**Reaching a target strain normal to the plane for Zr2Hf3C2N3 (Cm) by adjusting the biaxial strain in the (100) plane**

In this example we search for a value of the biaxial strain in the (100) plane. At that value, the strain normal to the plane of Zr2Hf3C2N3 (Cm) should be 1.677 %, give or take 0.200 %. We use PET-OMAD-S in UPET 0.3.1 for every run. Only the following settings can be chosen for a run: -3, -1.5, +1.5 and +3 %.

The first run is at +1.5 %. It gives −0.937 %.
The current value is too low. Here the physics helps, since a crystal that is stretched in a plane usually gets thinner across it. The next setting is therefore −1.5 %. It gives 1.037 %.
From the last two runs, a linear estimate gives about −2.5 %. The nearest available setting is −3 %. It yields 2.198 %.
Look at −3 % and −1.5 %. No other setting lies between them. The target of 1.677 % falls between their results. But both results miss the tolerance. So the search ends with −3 % as the closest, at 2.198 %. Drawing a straight line between the two results gives about −2.3 %.